### Tuning the minimum direct gap of MgZn2HgS4 (P3m1) by thickness of a film with (11-20) faces

We seek the thickness of a film with (11-20) faces that brings the minimum direct gap of MgZn2HgS4 (P3m1) to 2.221 eV. The tolerance is 0.030 eV. Calculations use PBEsol in VASP. Calculations are available only at 3.9, 5.9, 7.8 and 9.8 Å.

The first run, at 3.9 Å, gives 2.447 eV. The search began at an end of the available settings. That result exceeds the target. The next candidate is 5.9 Å, on the only side left. It yields 2.215 eV. The tolerance is met, and the search ends here.